The question addressed here is which of 12 crystals that contain tungsten reaches a density of 7.241 g/cm³, allowing a deviation of 0.300 g/cm³. Candidates were calculated singly with PBEsol in GPAW.

The mean atomic mass is available for all candidates and is tabulated here.

\begin{tabular}{lrr}
\hline
candidate & structure & mean atomic mass (u) \\
\hline
W3Si4Ge2 & Fmm2 & 90 \\
Ti2Pd3WGe3 & Amm2 & 91 \\
Ni2WMo & Pmm2 & 99 \\
WSnTe8 & P422 & 132 \\
TiWSi4 & F222 & 57 \\
Ru2W & I4/mmm & 129 \\
TaW3Si7Ge & Imm2 & 83 \\
Nb2WCN2 & P3m1 & 68 \\
Sr4Fe3WO12 & P4/mmm & 45 \\
TaW2Mo & Ama2 & 161 \\
WMoSi2Ge2 & P4mm & 80 \\
Al2WMoN4 & P3m1 & 49 \\
\hline
\end{tabular}

The selection is guided by earlier results for crystals that contain tungsten: in these, a higher mean atomic mass mostly goes with a higher density. For Ru2W, the first candidate, the calculated density is 14.659 g/cm³. To lower the result, a candidate with a lower mean atomic mass is needed. Sr4Fe3WO12, at 45 u, gives 6.371 g/cm³. Linear estimate from the last two results: a mean atomic mass of about 54 u. The closest remaining candidate is TiWSi4, at 57 u. It gives 7.012 g/cm³. This is the crystal that was looked for, and the search concludes after three runs.